**Crystals of three elements: selection by minimum direct gap**

Which of 9 crystals of three elements has a minimum direct gap of 5.790 eV, within 0.200 eV? The minimum direct gap is calculated with mBJ in VASP, one candidate at a time. The crystal structures had been relaxed beforehand with a different method, PBE. Each candidate's mean atomic mass is known beforehand and given in the table.

| candidate | structure | mean atomic mass (u) |
|---|---|---|
| SiGeS4 | I-4 | 38 |
| CdZnS2 | P3m1 | 60 |
| KYO2 | R-3m | 40 |
| KNbSe3 | R3m | 74 |
| ZrHf3O8 | Cmmm | 63 |
| Cd5SeS4 | R3m | 77 |
| YInN2 | R-3m | 58 |
| CsKF2 | R-3m | 53 |
| AlBi3O6 | R3 | 75 |

The choice is guided by earlier results for crystals of three elements: in these, a higher mean atomic mass mostly accompanies a smaller minimum direct gap.

First, KNbSe3 is calculated, giving 0.940 eV. The result falls short of the target, so the search turns to a lower mean atomic mass. With KYO2, whose mean atomic mass is 40 u, the value is 5.846 eV. The target is met by KYO2, with a value of 5.846 eV.